Which of 13 crystals that contain tantalum has a Young's modulus of 275 GPa, within 10 GPa? Candidates are calculated one by one with PET-MAD-S 1.6 in UPET.

Earlier calculations give the formation energy of each candidate:

```json
[
  {"candidate": "Ta3NbAs3P", "structure": "C2", "formation energy (eV/atom)": -0.753},
  {"candidate": "Ta5W3", "structure": "P2/m", "formation energy (eV/atom)": -0.068},
  {"candidate": "TaNb2CN2", "structure": "P-6m2", "formation energy (eV/atom)": -1.085},
  {"candidate": "ScTi4TaGa8", "structure": "C2/m", "formation energy (eV/atom)": -0.474},
  {"candidate": "TaAs", "structure": "P-62m", "formation energy (eV/atom)": 0.049},
  {"candidate": "HfTiTaN3", "structure": "P3m1", "formation energy (eV/atom)": -1.648},
  {"candidate": "ZrTa2Nb3N6", "structure": "Cm", "formation energy (eV/atom)": -1.429},
  {"candidate": "HfTaAlC", "structure": "P-3m1", "formation energy (eV/atom)": -0.692},
  {"candidate": "TaNb2Ge6", "structure": "C222", "formation energy (eV/atom)": -0.284},
  {"candidate": "TiTaNb2C4", "structure": "P2/m", "formation energy (eV/atom)": -0.817},
  {"candidate": "HfTaV4", "structure": "R-3m", "formation energy (eV/atom)": -0.029},
  {"candidate": "TaNbW2As8", "structure": "Cm", "formation energy (eV/atom)": -0.334},
  {"candidate": "Ta6AlSiB4", "structure": "C2/m", "formation energy (eV/atom)": -0.552}
]
```

In earlier results on crystals that contain tantalum, formation energies and Young's moduli mostly move in opposite directions: a higher formation energy, a lower Young's modulus. That guides the choice.

1. ZrTa2Nb3N6 comes first, with a Young's modulus of 433 GPa.
2. To bring the value down, the next candidate has a higher formation energy: HfTaAlC (-0.692 eV/atom). It returns 281 GPa.

The search ends here, after two runs. This crystal is the one sought.